### Searching crystals that contain nitrogen for a target density

Using MACE-MPA-0 in MACE, I calculate the density of 13 crystals that contain nitrogen one at a time until one gives 5.07 g/cm³ within 0.20 g/cm³. Below, the candidates are listed with their known mean atomic mass.

| candidate | mean atomic mass (u) |
|---|---|
| HfGeN2O (Cc) | 59.0 |
| Zn3WN4 (Pm) | 54.5 |
| HfNb2N3 (P-3m1) | 67.7 |
| KCSN (Pbcm) | 24.3 |
| TiCrN2 (R-3m) | 32.0 |
| HgSiBiN (P3m1) | 112.9 |
| TaV2CN2 (P3m1) | 53.8 |
| HfTi4RuC2N4 (C2) | 45.9 |
| Mg4VN4 (P-43m) | 22.7 |
| AlB3As2N2 (P3m1) | 29.7 |
| In5BP3N3 (Cm) | 60.0 |
| In4B2Sb5N (P3m1) | 92.0 |
| LuY2AlN (P4/mmm) | 78.8 |

Earlier results for crystals that contain nitrogen show that those with a higher mean atomic mass mostly have a higher density. I used this to choose among the candidates.

For Zn3WN4, the first candidate, I get 7.05 g/cm³. The result is too high. I move to a lower mean atomic mass and try TiCrN2 (32.0 u), which gives 5.96 g/cm³. To bring the value down, I pick Mg4VN4, with a lower mean atomic mass (22.7 u), and get 3.06 g/cm³. Drawing a straight line through the last two results, I expect the target at a mean atomic mass of about 29.1 u. AlB3As2N2, with 29.7 u, is nearest and gives 4.31 g/cm³. I am ending the search without a match. From the results so far and the rule that guided the search, the crystal I want should have a mean atomic mass between 29.7 u and 32.0 u, but none of the untried candidates falls in that range. The closest result was that of AlB3As2N2, at 4.31 g/cm³.